This page records a search among 9 crystals of two elements for a density of 2.58 g/cm³, with a tolerance of 0.40 g/cm³. Each candidate is calculated in turn with PET-OMat-S in UPET.

Below, each candidate is listed with its known mean atomic mass.

| candidate | structure | mean atomic mass (u) |
|---|---|---|
| Pt2Ru | Immm | 163.74 |
| Al12W | Im-3 | 39.05 |
| AlSn3 | P-6m2 | 95.78 |
| GdTl3 | Cu3Au type | 192.60 |
| Mg3P2 | Ia-3 | 26.97 |
| Zr3Al | Cu3Au type | 75.16 |
| Si11C | C2 | 26.75 |
| BaSb2 | Cmmm | 126.95 |
| CoCu3 | Pmmm | 62.39 |

For crystals of two elements, previous results suggest that the density is usually higher when the mean atomic mass is higher. This steers the search.

For Pt2Ru, the first candidate, the calculated density is 18.20 g/cm³.

This is above the target, so we move to a crystal with a lower mean atomic mass, namely Si11C (26.75 u), which gives 2.42 g/cm³.

This crystal is the one sought, which ends the search after two runs.